Search over pressure for a target change in volume per atom of ZrGeO4 (Cmmm)

This search looked for the pressure that brought the change in volume per atom of ZrGeO4 (Cmmm) to -2.62 %, within 0.10 %, using PBEsol calculations in Quantum ESPRESSO 7.5. Only 1.5, 3, 4.5 and 6 GPa were available as settings for the runs.

The starting point was 4.5 GPa, where the value came out as -1.97 %. The result lay above the target, and a second point was needed to find the direction. At 3 GPa the value was -1.34 %. A linear estimate from the last two runs put the target at about 6.0 GPa, so the next run was at 6 GPa, the closest setting available. It gave -2.58 %. This met the target within the tolerance. In all, three runs were made.